## Finding a crystal with a given Debye temperature among crystals of three elements

Which of 13 crystals of three elements has a Debye temperature of 576.22 K, within 10.00 K? We calculate the Debye temperature with SevenNet-l3i5 in SevenNet, one candidate at a time. Earlier calculations provide the volume per atom of all candidates, listed here.

<table>
<tr><th>candidate</th><th>structure</th><th>volume per atom (Å³)</th></tr>
<tr><td>Lu2Pb2O7</td><td>C2/m</td><td>16.992</td></tr>
<tr><td>TaCo2Ir</td><td>P4/mmm</td><td>13.254</td></tr>
<tr><td>Zn5Te4S</td><td>R3m</td><td>27.716</td></tr>
<tr><td>Mg4AsCl5</td><td>P-62m</td><td>25.617</td></tr>
<tr><td>FeCoSi4</td><td>R-3m</td><td>12.891</td></tr>
<tr><td>AlIn4N5</td><td>R3m</td><td>15.009</td></tr>
<tr><td>FeCo2Pd</td><td>P2/m</td><td>12.558</td></tr>
<tr><td>Ni3IrSi4</td><td>Pm</td><td>12.875</td></tr>
<tr><td>MnCd4S5</td><td>P3m1</td><td>25.414</td></tr>
<tr><td>CoNiB</td><td>Ima2</td><td>8.684</td></tr>
<tr><td>TiNiSi4</td><td>R-3m</td><td>15.027</td></tr>
<tr><td>ScAlO3</td><td>cubic perovskite</td><td>9.707</td></tr>
<tr><td>TaNbN</td><td>P3m1</td><td>13.748</td></tr>
</table>

Earlier results for crystals of three elements show that those with a larger volume per atom mostly have a lower Debye temperature, and we use this to guide the choice.

First, FeCo2Pd is calculated, with a result of 401.03 K. This is too low, so we move to a crystal with a smaller volume per atom: CoNiB, with 8.684 Å³. It gives 573.08 K. With this result inside the tolerance, the search stops here, after two runs.